## A survey of crystals that contain aluminium in search of a wanted formation energy

To find a crystal among 11 crystals that contain aluminium whose formation energy is -0.4860 eV/atom, within 0.1000 eV/atom, we run SevenNet-0 calculations in SevenNet 0.13.0 for one candidate at a time.

Earlier calculations give the mean nearest-neighbour distance for every candidate, as listed in the following table.

| candidate | structure | mean nearest-neighbour distance (Å) |
|---|---|---|
| AlBN2 | P-4m2 | 1.7025 |
| Al3Ga2As4P | R3m | 2.4484 |
| LuYAl2O6 | Pmma | 1.9676 |
| Zn3AlAg3Sn | Pm | 2.7245 |
| Sc3AlO6 | R3 | 1.9927 |
| AlCo2Ag | P-6m2 | 2.5656 |
| LiAlO2 | R3m | 1.9087 |
| YScAlN3 | Imm2 | 2.1608 |
| AlCo2W | P4/mmm | 2.5200 |
| AlPtMo6 | Pm-3 | 2.5595 |
| LuTa2AlO8 | Immm | 1.9746 |

Since earlier results for crystals that contain aluminium show that a larger mean nearest-neighbour distance mostly goes with a higher formation energy, this trend serves as a guide in the search.

For AlCo2W, the first candidate, the result is -0.2145 eV/atom. Being above the target, this points to a smaller mean nearest-neighbour distance, so we try Al3Ga2As4P at 2.4484 Å. It yields -0.4584 eV/atom. This is the crystal that was sought, so the search ends here.